## Screening crystals that contain gallium by band gap

The search covers 8 crystals that contain gallium and looks for a band gap of 1.47 eV ± 0.06 eV. Each candidate gets its own PBEsol calculation in VASP. These calculations use structures relaxed earlier with PBE.

The mean atomic mass of every candidate is already known:

| candidate | mean atomic mass (u) |
|---|---|
| Sc2GaInO6 (Cm) | 37 |
| GaAlAs2 (Pmc2_1) | 62 |
| GaIn6Sb7 (R3m) | 115 |
| Sc2GaN3 (P-3m1) | 34 |
| GaN (zinc blende) | 42 |
| BaCaGa4 (Pmmm) | 76 |
| GaInTeSe (C2) | 98 |
| Ga2TeSe (Fmmm) | 87 |

The choice follows a trend seen in earlier results for crystals that contain gallium. Those with a higher mean atomic mass mostly have a smaller band gap. The first calculation treats GaIn6Sb7 and yields 0.00 eV. The value is too low. Next comes GaAlAs2, with a lower mean atomic mass of 62 u, and it gives 0.76 eV. The result falls short of the target. We move to a lower mean atomic mass and pick GaN (42 u), which gives 1.50 eV. That is within the tolerance, so this crystal is the one sought. The search stops here.